Search over strain along [001] under uniaxial stress for a target uniaxial stress of BeS (zinc blende)

At which strain along [001] under uniaxial stress does the uniaxial stress of BeS (zinc blende) reach 1.00 GPa, within 0.20 GPa? r2SCAN calculations in GPAW 26.7.0 are used to find out. Runs are restricted to -1.5, -0.75, +0.75 and +1.5 %, with no intermediate settings possible.

At -0.75 %, the first calculation yields -0.94 GPa. The value so far is too low. Since more stretching needs more tensile stress, the next run uses +0.75 %, which gives 0.96 GPa. This is within the tolerance, so the search ends after two runs.